**How the Young's modulus of Mg2Pb (antifluorite) depends on share of Pb replaced by Ge**

At what share of Pb replaced by Ge does the Young's modulus of Mg2Pb (antifluorite) come to 64.07 GPa, to within 0.60 GPa? I looked for it with PET-OMAD-S, run in UPET 0.3.1. At the moment the only settings I can compute are 0, 25, 50, 75 and 100 %.

I started at 0 %. That gives 62.49 GPa. Since the first run already used a setting at the end of the range, there was nowhere to go but back. Its value had been too low. I moved to 50 %. That run gives 72.50 GPa. Since the target falls between 0 % and 50 %, I tried 25 %. That gives 63.87 GPa. That result meets the target within the tolerance. No further runs are needed.